At which biaxial strain in the (001) plane does the mean nearest-neighbour distance of Si (Ia-3) come to 2.3300 Å, within 0.0008 Å? Calculations with PET-MAD-S 1.6 in UPET answer this. Runs are available only at the following settings: -1.5, 0, +1.5 and +3 %.

The search starts at +3 %, which gives 2.3362 Å. Value so far: too high. Known behaviour: stretching a crystal usually moves its atoms apart. Next setting: 0 %, result 2.3245 Å. From a straight line through the two latest results, the target falls at roughly +1.4 %. The closest available setting is +1.5 %. It yields 2.3300 Å. This is within tolerance of the target, and the search ends.